The question is which biaxial strain in the (001) plane brings the density of CuAgS (Cmcm) to 6.203 g/cm³, within 0.010 g/cm³. Calculations with r2SCAN in VASP answer it. The set of possible settings is limited to -3, -2, -1 and 0 %.

The search starts at 0 %. The result is 6.146 g/cm³. The value so far is too low. It is known that stretching a crystal usually lowers its density. This points to -2 %. The run there gave 6.275 g/cm³.

A straight line through the last two results points to roughly -0.9 %. The next run uses -1 %, the nearest setting. It yields 6.202 g/cm³. This matches the target within the tolerance. The search ends here.

Below is the full list of runs, from first to last.

| strain (%) | density (g/cm³) |
|---|---|
| 0 | 6.146 |
| -2 | 6.275 |
| -1 | 6.202 |